Screening crystals of four elements by band gap

Among 13 crystals of four elements, we look for one with a band gap of 3.80 eV, to within 0.10 eV. Each candidate is calculated in turn, with PBE in CP2K 2026.2. For the structures, we relied on a prior relaxation with r2SCAN.

Each candidate's mean atomic mass is known in advance, and the table lists it.

| candidate | mean atomic mass (u) |
|---|---|
| LaTaPb2O6 (C2/m) | 83.03 |
| Sr2NbPbO6 (P4mm) | 57.13 |
| ZrHfTi2O8 (C222) | 41.12 |
| LaLuMgO4 (I4mm) | 57.45 |
| Y3Al2BN6 (P3m1) | 34.63 |
| HfTaZnPt (P4mm) | 154.97 |
| HfNbVN3 (I4mm) | 60.73 |
| ZrNbSiGe (Pmm2) | 71.21 |
| BaZr2PbO6 (P4/mmm) | 62.30 |
| Mg2TiGeO6 (Cc) | 26.51 |
| NaAlSiO4 (P6_3) | 20.29 |
| In6SbAs4P (Pm) | 95.11 |
| BaMgS2O7 (Ama2) | 30.70 |

Earlier results give a guide for crystals of four elements: when the mean atomic mass is higher, the band gap is mostly smaller.

First up is Y3Al2BN6, with a band gap of 1.71 eV. That is too low, so next we take a crystal with a lower mean atomic mass: NaAlSiO4, whose mean atomic mass is 20.29 u. It gives 4.18 eV. A linear estimate from the last two results points to a mean atomic mass of roughly 22.50 u. The closest remaining candidate is Mg2TiGeO6, at 26.51 u, which gives 3.73 eV. That is within the tolerance, so the search is over.